Target: a density of 4.3 g/cm³, give or take 0.2 g/cm³. Candidates: 13 crystals that contain aluminium. Method: PBEsol in VASP, one crystal per run. The mean atomic mass is known for all candidates. Here it is:

```
candidate             mean atomic mass (u)
AlRu2W (Heusler)                       103
Ca2AlAgTe4 (I-42m)                      91
Al3Ga2BN6 (P31m)                        26
Al3NiRu2 (P-3m1)                        57
Al5Ni2IrRu2 (P4mm)                      65
Sc3Al2GaN6 (C2/m)                       29
Ti4AlBiC2 (P-6m2)                       56
Ti2Al2CN (Imm2)                         29
Al6Co2NiPtRh2 (Imm2)                    62
AlGaO3 (R3m)                            29
NdAlAu (P6_3/mmc)                      123
MnAlBi2O6 (Amm2)                        60
AlFe4GeO8 (F-43m)                       32
```

Earlier results on crystals that contain aluminium link the two properties. Where the mean atomic mass is higher, the density is mostly higher as well, and this guides which candidate to try.

First candidate: Al5Ni2IrRu2. Its density comes out at 8.5 g/cm³.

Too high. So next a crystal with a lower mean atomic mass: Al3Ga2BN6, whose mean atomic mass is 26 u. It gives 4.4 g/cm³.

This is the crystal that was sought, with a value matching 4.3 g/cm³.